Density across crystals of space group P4/mmm: a targeted search

The question is which of 8 crystals of space group P4/mmm reaches a density of 3.6 g/cm³ to within 0.1 g/cm³. Candidates are calculated one after another with PBE+D3 in GPAW 26.7.0.

For each candidate the mean atomic mass is known in advance. The table gives these values.

| candidate | mean atomic mass (u) |
|---|---|
| Li2InPb | 83.97 |
| Mg3ZnSe4 | 56.77 |
| Li2SnPb | 84.95 |
| Li2AlPb | 62.02 |
| Mg3ZnS4 | 33.32 |
| Li2GaPb | 72.70 |
| MgAlHC | 16.08 |
| BaSrF4 | 50.16 |

For crystals of space group P4/mmm, previous results show that the density is mostly higher where the mean atomic mass is higher. The next candidate is chosen with this in mind.

The calculation of Li2GaPb, as first candidate, yields 6.5 g/cm³. The result exceeds the target. The next candidate therefore has a lower mean atomic mass: MgAlHC (16.08 u), which gives 2.7 g/cm³. A straight line through the last two results puts the target at a mean atomic mass of about 29.49 u. Of the remaining candidates, Mg3ZnS4 (33.32 u) comes nearest, and it gives 3.2 g/cm³. Joining the two latest results by a straight line places the target near a mean atomic mass of 47.11 u. BaSrF4, with 50.16 u, is the nearest remaining candidate and yields 4.6 g/cm³. Search concluded without a match. On the results so far and the selection rule, the sought crystal should have a mean atomic mass between 33.32 u and 50.16 u, yet none of the remaining candidates falls within that interval. The closest value obtained was that of Mg3ZnS4, at 3.2 g/cm³.